Which of 10 crystals that contain silicon has a minimum direct gap of 0.618 eV, to within 0.100 eV? The minimum direct gap is obtained candidate by candidate from r2SCAN+rVV10 calculations in VASP 6.6.1. Before these calculations, the structures had been relaxed using PBEsol. The table below lists the candidates together with their known mean atomic mass.

| candidate | mean atomic mass (u) |
|---|---|
| Si2GePbO8 (C2) | 38.67 |
| HfSi3O8 (C2) | 32.56 |
| TiSi3C4 (R3m) | 22.52 |
| SiGe (zinc blende) | 50.36 |
| Cd4SiS6 (Cc) | 60.92 |
| SiGeSn2N4 (Pmc2_1) | 49.27 |
| SiGe3 (P-6m2) | 61.49 |
| SiGe3O8 (P2/m) | 31.16 |
| HfTi2SiO8 (Pmmm) | 35.86 |
| Mg2SiGeN4 (P2_1) | 25.67 |

For crystals that contain silicon, previous results show a smaller minimum direct gap in most cases where the mean atomic mass is higher. This relation directs the search. The search begins with HfTi2SiO8, whose minimum direct gap comes out as 1.780 eV. Since the result is too high, SiGeSn2N4 is chosen next for its higher mean atomic mass (49.27 u). Its calculation yields 1.411 eV. This is too high, so a crystal with a higher mean atomic mass is taken next: Cd4SiS6, whose mean atomic mass is 60.92 u. It gives 2.029 eV. Contrary to the guide, the result for Cd4SiS6 lies further from the target. The mean atomic mass alone does not decide the outcome, so the search proceeds. A result above the target calls for a crystal with a higher mean atomic mass. The next candidate, SiGe3 (61.49 u), gives 0.570 eV. This crystal thus meets the target of 0.618 eV within the tolerance and ends the search after four runs.